Target: a bulk modulus of 152 GPa, within 5 GPa. Candidates: 10 crystals that contain calcium. Method: MACE-MPA-0 in MACE 0.3.16, one candidate per run.

The formation energy of every candidate is known from earlier calculations:

```
candidate    structure  formation energy (eV/atom)
CaMn2Se4        spinel                     -0.7704
Ba2CaHf3O9      P4/mmm                     -3.4859
CaLaAlO4          I4mm                     -3.3463
Ca2ScRuO6         C2/m                     -2.6115
CaZnCd2O4        P-42m                     -1.6876
Ca4SnPbO8         P2/m                     -2.4670
CsCaI2Cl        P4/mmm                     -1.9722
Ca8MgCdSe10       P3m1                     -1.6899
SrCaNb2O6         Pmm2                     -2.8699
CaZn5CdNi5        P3m1                     -0.1253
```

In earlier results for crystals that contain calcium, those with a higher formation energy mostly have a lower bulk modulus. The choice of candidate follows this trend. The first candidate is CaLaAlO4, with a bulk modulus of 159 GPa. The value exceeds the target, which points to a higher formation energy. SrCaNb2O6, with -2.8699 eV/atom, gives 159 GPa. Above the target. Next is Ca2ScRuO6, whose formation energy is higher at -2.6115 eV/atom, giving 150 GPa. The search ends here. This crystal meets the target of 152 GPa.